The question is at which pressure the lattice parameter c of Ge2Se6C (C222) reaches 6.8878 Å, within 0.0040 Å. This can be answered with calculations using r2SCAN+D3(BJ)-ATM in the unnamed code. Of all the settings one might want, only 0, 1.5, 3 and 4.5 GPa can actually be computed.

The first run, at 1.5 GPa, gives 6.9110 Å.

The value so far is too high. Since pressure usually shortens the lattice parameters, the next setting to try is 3 GPa, which gives 6.8851 Å.

So 3 GPa does the job, giving 6.8851 Å. That took two runs altogether.

For reference, interpolation between the runs puts exactly 6.8878 Å at about 2.84 GPa.